**Finding the strain along [010] under uniaxial stress at which ZrHf2NiSi4 (Pm) reaches a target mean nearest-neighbour distance**

The question addressed here is which strain along [010] under uniaxial stress brings the mean nearest-neighbour distance of ZrHf2NiSi4 (Pm) to 2.470 Å, to within 0.001 Å, and it is answered by a series of PBEsol calculations with Quantum ESPRESSO 7.5. Only the settings -1, 0, +1 and +2 % are admissible in the runs, which means that the search proceeds over these values alone.

At 0 %, the starting point of the search, the result is 2.476 Å.

As the current result is too high and stretching a crystal usually moves its atoms apart, the search continues on the side this indicates, with -1 %. That run gives 2.470 Å. With this value inside the tolerance, the search is complete after two runs.